Finding the pressure that gives AuBi3 (P4/mmm) a chosen Fermi velocity

The question here is at which pressure the Fermi velocity of AuBi3 (P4/mmm) reaches 11.12 ×10⁵ m/s, within 0.02 ×10⁵ m/s. I answered it with PBEsol calculations in GPAW. We were limited to runs at 0, 1, 2, 3 and 4 GPa.

At 0 GPa, the first run gives 10.81 ×10⁵ m/s. The first result, taken at the outermost setting, was under the target. The search can only move one way from there, so 1 GPa followed, giving 10.92 ×10⁵ m/s.

Following a straight line through the last two points, the target lies near 2.8 GPa. The next run is therefore at 3 GPa. It gives 11.11 ×10⁵ m/s. The target is met at 3 GPa. The value there is 11.11 ×10⁵ m/s. The whole search used three runs.